This search covered 10 crystals of four elements and sought a formation energy of −0.5592 eV/atom, within 0.0900 eV/atom. Each candidate was calculated individually with SevenNet-0 using SevenNet.

The following table lists the candidates together with their volume per atom, taken from earlier calculations.

```
candidate    structure  volume per atom (Å³)
Ba3Al3SiGe2        R32                  28.6
InSbOF5           C2/m                  15.8
LiAlPb2O6         Pmm2                  14.0
SrCaTi2O6         Pmm2                  12.3
AlGa3Sb2P2        Pmm2                  24.8
BaSr2Ru3O9      P4/mmm                  12.9
AlGa2Ag3Se6         C2                  25.7
ScCuSn2O6         Amm2                  13.5
KScNb2O6          Amm2                  13.4
Au2HgSiTe4       I-42m                  32.0
```

Among crystals of four elements, a larger volume per atom had mostly gone with a higher formation energy in earlier results, and this was used to select the next candidate.

We began with LiAlPb2O6, which gave −1.3292 eV/atom. This result was too low, so a crystal with a larger volume per atom was taken next: InSbOF5, with 15.8 Å³, gave −2.1218 eV/atom. The value for InSbOF5 did not follow the rule of thumb and lay further from the target. The volume per atom alone thus did not decide the outcome, and the search proceeded. To raise the result, we selected Ba3Al3SiGe2, whose volume per atom of 28.6 Å³ was larger, and obtained −0.4928 eV/atom. The result met the target of −0.5592 eV/atom within the tolerance, and this crystal was taken as the one sought.